I want the biaxial strain in the (10-10) plane at which the net spin moment per atom of AlCoNi (P3m1) reaches 0.31 μB, within 0.01 μB. I calculate it with PBEsol in GPAW. The available settings are -2.25, -1.5, -0.75 and 0 %, and nothing in between.

At 0 % the result is 0.42 μB. Since the first run sat at an extreme setting and gave too high a value, only one direction is left to search. The next run used -0.75 %. It gave 0.38 μB.

Drawing a straight line through the last two results, I expect the target at about -2.06 %. At -2.25 %, the nearest setting, the result is 0.31 μB. That meets the target: -2.25 %, with 0.31 μB.

I collect all runs in the table below, earliest first.

| strain (%) | net moment per atom (μB) |
|---|---|
| 0 | 0.42 |
| -0.75 | 0.38 |
| -2.25 | 0.31 |